# Dependence of the density of Ta3NbO10 (Cm) on the biaxial strain in the (100) plane

For Ta3NbO10 (Cm), the biaxial strain in the (100) plane is varied until the calculated density equals 6.89 g/cm³ within 0.01 g/cm³. All runs use PBEsol in VASP 6.6.1. Calculations are available only at the settings -1.5, -0.75, 0, +0.75 and +1.5 %.

The search begins at 0 %, where the result is 6.84 g/cm³.

At this stage the value was too low. It is known that stretching a crystal usually lowers its density. The search therefore turned to -0.75 %, and the result was 6.88 g/cm³.

The result falls within the tolerance, which ends the search after two runs.